### The volume per atom of ZnAg (CsCl type) and the strain along [111] under uniaxial stress that delivers it

Our target is a volume per atom of 14.724 Å³ for ZnAg (CsCl type), within 0.010 Å³, and the setting to vary is the strain along [111] under uniaxial stress. Each run is an LDA calculation in VASP. The calculations can only be run at a fixed set of settings, however: -1, 0, +1 and +2 %.

A first calculation at 0 % comes out at 14.647 Å³.

At this point the value is too low. It is well established that stretching a crystal usually gives it more volume, so +1 % is the sensible next step. It gives 14.717 Å³.

The result is within the tolerance, so the search finishes after two runs.